The question addressed is which of 15 crystals of three elements reaches a formation energy of -2.091 eV/atom, within 0.060 eV/atom. The formation energy is obtained candidate by candidate from SevenNet-0 calculations in SevenNet.

The following table gives the known mean atomic mass for every candidate.

```
candidate	mean atomic mass (u)
GaIn2Sb3 (Imm2)	110.77
ZrHf3Mn8 (P3m1)	88.85
Li2SeO4 (Cmcm)	22.41
ZrTi2N3 (I4/mmm)	38.16
TaAlS4 (I4_1md)	56.03
ZnCu5O6 (P-3m1)	39.93
CuBiS2 (R-3m)	84.16
Na4IrO4 (I4/m)	38.69
NbV2Pt (Ama2)	97.47
Al5Co3Ru2 (P-6m2)	51.38
Nb2AsP (Imm2)	72.93
Na4SiO4 (P-1)	20.45
VWSi2 (Pmc2_1)	72.74
AlNi4Si (P-6m2)	48.31
CaTi2Sn2 (P4/nmm)	74.65
```

In earlier results for crystals of three elements, the crystals with a higher mean atomic mass mostly also have a higher formation energy. The search makes use of this. Starting with Al5Co3Ru2, one obtains a formation energy of -0.001 eV/atom. The value is above the target. A lower mean atomic mass is therefore sought, and Na4SiO4 (20.45 u) is calculated next, giving -2.111 eV/atom. This crystal therefore meets the target of -2.091 eV/atom, and the search concludes after two runs.